## Search for a maximum gap near the Fermi level target among point defects in crystals that contain phosphorus

Which of the 11 point defects in crystals that contain phosphorus has a maximum gap near the Fermi level of 0.825 eV, to within 0.040 eV? Calculations with PBEsol in CP2K 2026.2 answer this, taking one candidate at a time. The table lists the change in volume per atom of each candidate as obtained in earlier calculations.

| candidate | crystal structure | defect | change in volume (%) |
|---|---|---|---|
| Al2AsP | P-4m2 | Te-doped, cell of 32 atoms | 1.044 |
| InP | zinc blende | Lu-doped, cell of 32 atoms | 0.746 |
| ZnSnP2 | I-42d | Lu-doped, cell of 40 atoms | 0.375 |
| Al3Ga3PN5 | P1 | 20% S | 10.725 |
| Y2CdP2Br2 | R3m | 25% Se | −2.435 |
| Al4Sb3P | Cm | 16.7% Te | 0.200 |
| AlInAsP | Pmm2 | Zn-doped, cell of 24 atoms | −0.400 |
| AlP | zinc blende | Sb-doped, cell of 54 atoms | 1.415 |
| AlIn3P4 | P-43m | Ge-doped, cell of 32 atoms | 0.946 |
| CdHgPI | Pmm2 | 12.5% Al | −0.274 |
| AlIn2AsP2 | P3m1 | Te-doped, cell of 24 atoms | 2.562 |

Among point defects in crystals that contain phosphorus, a larger change in volume per atom has in earlier results mostly gone with a larger maximum gap near the Fermi level. The choice of candidates follows this rule.

The first candidate is Zn-doped AlInAsP, with a maximum gap near the Fermi level of 0.613 eV. Since the value lies below the target, Te-doped Al2AsP is chosen for its larger change in volume per atom of 1.044 %. It yields 0.964 eV. A linear estimate gives about 0.472 % for the change in volume per atom required. Among the candidates not yet calculated, Lu-doped ZnSnP2 is closest at 0.375 %. Its result is 0.855 eV. With this result the crystal matches the target of 0.825 eV within the tolerance, and the search stops.